Finding the strain along [001] under uniaxial stress at which LuSc2N3 (Immm) has the required mean nearest-neighbour distance

The aim is to find the strain along [001] under uniaxial stress at which the mean nearest-neighbour distance of LuSc2N3 (Immm) comes to 2.258 Å, within 0.001 Å, using WC calculations in SIESTA. Calculations can be carried out only at the following settings: 0, +0.8, +1.6 and +2.4 %.

The search starts at +0.8 %, which gives 2.255 Å. It is known that stretching a crystal usually moves its atoms apart. With the current value too low, the search moves to +2.4 %, and the run returns 2.261 Å. Using a straight line through the last two runs, the estimate is about +1.60 %. The nearest setting, +1.6 %, yields 2.258 Å. This is within the tolerance of the target, and the search ends.